The longitudinal speed of sound of crystals that contain scandium and the search for a given value

Which of 14 crystals that contain scandium has a longitudinal speed of sound of 6.470 km/s, within 0.200 km/s? To find out, I calculated the longitudinal speed of sound of the candidates one at a time with HSE06 in the unnamed plane-wave code. For each candidate, the mean nearest-neighbour distance has been calculated previously and is given in the following table.

| candidate | structure | mean nearest-neighbour distance (Å) |
|---|---|---|
| ScIn2Cu3O6 | C2/m | 1.9177 |
| La3ScO | Pm-3m | 2.7771 |
| MgScCu2 | Heusler | 2.7772 |
| ScCu | CsCl type | 2.8269 |
| Ca2ScBiO6 | R-3 | 2.1248 |
| Sc2TaNbO8 | P2 | 1.9431 |
| ScCo | CsCl type | 2.6828 |
| ScHfSn | P4/nmm | 3.0072 |
| Sc4GaN5 | R-3m | 2.2102 |
| Sc2O3 | Pnma | 2.0866 |
| ScAl3N4 | P-43m | 1.9314 |
| YScCO | P6_3mc | 2.1603 |
| Sc3AlN4 | P-43m | 2.0003 |
| MgSc3O | Pm-3m | 2.4232 |

In earlier results for crystals that contain scandium, the mean nearest-neighbour distances and longitudinal speeds of sound mostly move in opposite directions, a larger mean nearest-neighbour distance going with a lower longitudinal speed of sound. I used this when choosing among the candidates.

The search began with Sc3AlN4, which gave 8.365 km/s. This value is too high. A larger mean nearest-neighbour distance was called for, so I chose MgSc3O, at 2.4232 Å, which gave 7.544 km/s. On a straight line through the two latest results, the target corresponds to a mean nearest-neighbour distance of about 2.9764 Å. Among the remaining crystals, ScHfSn is closest at 3.0072 Å. It gave 4.198 km/s. Joining the last two results by a straight line suggests a mean nearest-neighbour distance of about 2.6107 Å. I took ScCo (2.6828 Å), the nearest of those left, and obtained 6.577 km/s. The search can stop here, as this crystal matches the target value, 6.470 km/s.